This search looks for a band gap of 4.757 eV, within 0.090 eV, among 12 sheets that contain hafnium. Each candidate is calculated in turn, using PBE+D3(BJ) in VASP.

The table lists the mean nearest-neighbour distance of each candidate from earlier calculations.

\begin{tabular}{lrr}
\hline
candidate & form & mean nearest-neighbour distance (Å) \\
\hline
HfTeSe & turned 180°, Te over Se & 2.74 \\
HfO2 & 2 layers & 2.10 \\
Hf3SeS5 & 3 layers & 2.55 \\
HfS2 & turned 180°, S over S & 2.54 \\
HfPtTeSe3 & single layer & 2.59 \\
Hf2TeSe3 & single layer & 2.71 \\
ZrHf3N4Cl4 & 2 layers & 2.32 \\
ZrHfTeSe3 & single layer & 2.70 \\
HfPt3Se8 & single layer & 2.54 \\
HfSnTe2Se2 & 2 layers & 2.74 \\
HfSe2 & turned 180°, Se over a deeper Se & 2.67 \\
ZrHf2TiS8 & single layer & 2.50 \\
\hline
\end{tabular}

In earlier results for sheets that contain hafnium, the mean nearest-neighbour distance and the band gap mostly move in opposite directions. A larger mean nearest-neighbour distance points to a smaller band gap. This guides the search.

First candidate: Hf3SeS5. Result: 0.944 eV. This falls short. The next candidate, HfO2, has a smaller mean nearest-neighbour distance of 2.10 Å. Its result is 4.756 eV. This is the one that was looked for. The search stops after two runs.